The minimum direct gap of BiFeO3 (R3c) as a function of pressure: locating the target

The question for BiFeO3 (R3c) is at which pressure its minimum direct gap reaches 3.420 eV, within 0.006 eV. We are answering it with HSE06 calculations in the unnamed code. For the geometry, we relied on structures relaxed earlier with PBEsol. For now, the set of settings we can run is limited to 0, 2.5, 5, 7.5 and 10 GPa.

We started at 0 GPa and got 3.502 eV. A value that is too high from the very end of the range narrows things down to one side. Our next run therefore used 5 GPa, and it returned 3.437 eV. That step went the right way but not far enough, so we moved on to 10 GPa. It gives 3.378 eV. A linear estimate from the last two runs points to about 6.4 GPa. The nearest available setting is 7.5 GPa, and it gives 3.423 eV. That result falls inside the tolerance, which completes the search.